### Picking one crystal from crystals of space group I-4 by its formation energy

Using MACE-MPA-0+D3(BJ) in MACE 0.3.16, candidates from 8 crystals of space group I-4 are calculated in turn to find a formation energy of -3.51 eV/atom, within 0.10 eV/atom.

Earlier calculations give the volume per atom of every candidate:

| candidate | volume per atom (Å³) |
|---|---|
| In2CuAgSe4 | 26.05 |
| NaLiIn2Se4 | 27.82 |
| Al2CuAgSe4 | 22.83 |
| MgHgPb2As4 | 29.21 |
| Cd2SiGeN4 | 12.49 |
| BaSrZrHfO6 | 14.41 |
| Ga2CuAgSe4 | 23.19 |
| Zr2HfTiO8 | 11.18 |

Among crystals of space group I-4, a larger volume per atom has mostly gone with a higher formation energy in earlier results, so that guides which candidate to try.

1. A first calculation for MgHgPb2As4 gives 0.09 eV/atom.
2. Since the value is too high, Zr2HfTiO8 is tried next for its smaller volume per atom of 11.18 Å³. It gives -3.53 eV/atom.

That matches the target of -3.51 eV/atom within the tolerance. Search done after two runs.